Screening crystals of two elements for a target basal-plane Drude plasma energy

Which of 8 crystals of two elements has a basal-plane Drude plasma energy of 4.952 eV, within 0.300 eV? We calculate the basal-plane Drude plasma energy one candidate at a time with LAK in VASP 6.6.1.

For each candidate, the volume per atom has already been calculated, and these values are collected in the following table.

| candidate | volume per atom (Å³) |
|---|---|
| WC (WC type) | 10.524 |
| IrRu (WC type) | 14.331 |
| TiAl (P4/mmm) | 16.447 |
| MoC (WC type) | 10.590 |
| LiAs (P4/mmm) | 16.382 |
| PtRu (WC type) | 15.059 |
| LiBi (P4/mmm) | 25.648 |
| TiH2 (I4/mmm) | 7.286 |

The choice of candidates was guided by earlier results for crystals of two elements, in which a larger volume per atom mostly came with a higher basal-plane Drude plasma energy. The search starts with LiBi, for which the basal-plane Drude plasma energy is 9.411 eV. With the result too high, the search moves to TiAl, whose volume per atom of 16.447 Å³ is smaller, and obtains 5.142 eV. The search thus ends with this crystal as the one that was sought.